# Finding the biaxial strain in the (0001) plane that gives SiC (P6_3mc) a wanted electronic permittivity

We want the electronic permittivity of SiC (P6_3mc) to be 7.262, within 0.020, and vary the biaxial strain in the (0001) plane to get there. The calculations use PBE in Quantum ESPRESSO 7.5. Possible runs are restricted to the settings 0, +1.2, +2.4 and +3.6 %.

The first run, at +2.4 %, gives 7.229. That is lower than wanted, but from one run the direction is unclear. A run at 0 % gives 7.101.

The last step went the wrong way, so the next run is at +3.6 %, on the other side. It gives 7.311. The best that the available settings offer is +2.4 %, with 7.229, and that is still outside the tolerance. The target 7.262 lies between the results for the neighbouring settings +2.4 % and +3.6 %. A straight line through those two results crosses the target at about +2.9 %.